The aim is to find, among 15 crystals that contain manganese, one whose mean nearest-neighbour distance equals 2.84 Å within 0.04 Å. Candidates are calculated one at a time with PBE, using VASP.

The mean atomic mass of each candidate is already known and is listed below.

| candidate | structure | mean atomic mass (u) |
|---|---|---|
| MnFeNi5Pt | Amm2 | 74.9 |
| MnN | wurtzite | 34.5 |
| MnCoPI | P3m1 | 67.9 |
| Cs2MnCoI6 | P-3m1 | 114.1 |
| MnFe2CoB4 | Pm | 33.6 |
| VMn2AlO6 | R3 | 28.4 |
| MnPdSb | I-4m2 | 94.4 |
| Mn3CoNi2P3 | Amm2 | 48.2 |
| MnAuSb | half-Heusler | 124.6 |
| Ta2Mn2O7 | Fd-3m | 53.1 |
| MnNi4Pd2Pt | Pmmm | 87.2 |
| MnAlPtSn | F-43m | 98.9 |
| Mn2SeS | C222 | 55.2 |
| MnFeCoNi9 | P4mm | 58.2 |
| MnFeCo3Pt3 | P4mm | 109.1 |

Earlier results for crystals that contain manganese show that those with a higher mean atomic mass mostly have a larger mean nearest-neighbour distance. This guides the choice of candidates. The first candidate is Mn2SeS, with a calculated mean nearest-neighbour distance of 2.41 Å. The value is too low. We therefore turn to MnPdSb, whose mean atomic mass is higher at 94.4 u, and obtain 2.70 Å. A straight line through the last two results puts the target at a mean atomic mass of about 113.3 u. Of the remaining candidates, Cs2MnCoI6 comes nearest (114.1 u), and it gives 3.09 Å. Linear estimation from the last two results points to a mean atomic mass of about 101.5 u. We take MnAlPtSn, whose mean atomic mass of 98.9 u is the closest available, and obtain 2.83 Å. This matches the target of 2.84 Å, so the search ends with this crystal.